For Co (hcp), we seek the thickness of a film with (0001) faces at which the density of states near the Fermi level equals 0.888 states/eV per atom within 0.006 states/eV per atom, using PBEsol calculations in FLEUR. The crystal structures had been relaxed with PBE before these calculations. For reference, the available settings are 6, 10.1, 14.1 and 18.1 Å, and no others.

At 6 Å, the first calculation yields 1.206 states/eV per atom.

A value above the target at the outermost setting leaves settings on one side only. The next, 14.1 Å, yields 0.902 states/eV per atom.

Since the change was in the right direction but too small, we continue to 18.1 Å, which yields 0.886 states/eV per atom.

That is close enough to the target of 0.888 states/eV per atom, and the search stops here.